Which of 9 crystals that contain silicon reaches a band gap of 3.9 eV, within 0.1 eV? We answer by computing candidates in turn with PBEsol+D3(BJ) in SIESTA 5.4.2. Structural relaxation preceded these calculations and used PBEsol.

Each candidate is listed with its known mean atomic mass.

```
candidate	structure	mean atomic mass (u)
SiGeN2O	P1	28.9
ZnSiCS	R3m	34.4
In2Si2O7	C2/m	36.2
Mg2SiSnN4	I-4	31.4
Si3Ge3N8	P-6	29.6
ZnSiN2	R-3m	30.4
Si2N2O	Cmc2_1	20.0
SiO2	I-42d	20.0
Si3N4	P6_3/m	20.0
```

Among crystals that contain silicon, those with a higher mean atomic mass mostly have a smaller band gap, according to earlier results. The search uses this trend.

The search begins with Si2N2O. Its band gap is 5.1 eV. The result is too high. We therefore pick a crystal with a higher mean atomic mass: SiGeN2O, at 28.9 u. It gives 3.9 eV. The search is complete after two runs, as this crystal meets the target within the tolerance.